To find the pressure at which the band gap of Sr2TiSnO6 (I4/m) comes to 3.111 eV (within 0.010 eV), I did a series of LDA calculations with SIESTA 5.4.2. For the setting itself, the options are limited to 0, 2, 4, 6 and 8 GPa.

The run at 8 GPa came first, with 3.325 eV. After the first result came back too high at an end of the range, the search could only go one way. 6 GPa was next in line and returned 3.258 eV. A straight line through the last two runs reaches the target at about 1.6 GPa. The nearest setting available is 2 GPa, which gave 3.112 eV. That was close enough, so the search ended after three runs.